## Finding the biaxial strain in the (001) plane that gives AlIn3As2P2 (Pmm2) a target minimum direct gap

Search over biaxial strain in the (001) plane for AlIn3As2P2 (Pmm2), target minimum direct gap 0.253 eV within 0.007 eV, using LDA in SIESTA. The input structures are PBE relaxed structures. Only -3, -1.5, 0, +1.5 and +3 % are available as settings.

The first setting, 0 %, gives 0.288 eV. The result is too high. To find the direction, a run at -1.5 % follows: 0.316 eV. A straight line through the last two results points to about +1.9 %. +1.5 % is the nearest setting and gives 0.250 eV. That meets the target of 0.253 eV within tolerance after three runs. Search complete.